**Finding the strain along [100] under uniaxial stress that gives ZrTaW2Si8 (C222) the wanted mean nearest-neighbour distance**

Here's the question: at which strain along [100] under uniaxial stress does the mean nearest-neighbour distance of ZrTaW2Si8 (C222) reach 2.5611 Å, to within 0.0006 Å? We answer it with PET-OMat-S calculations in UPET 0.3.1. Here the choice is fixed in advance: a run is possible at -3, -2, -1 and 0 % and at no other setting.

At 0 %, the first calculation comes out at 2.5513 Å.

Look at where we started: an end of the range, and the value was already too low. Only one direction is left, so we go to -2 %, which gives 2.5608 Å. Close enough to 2.5611 Å, and the search ends after two runs.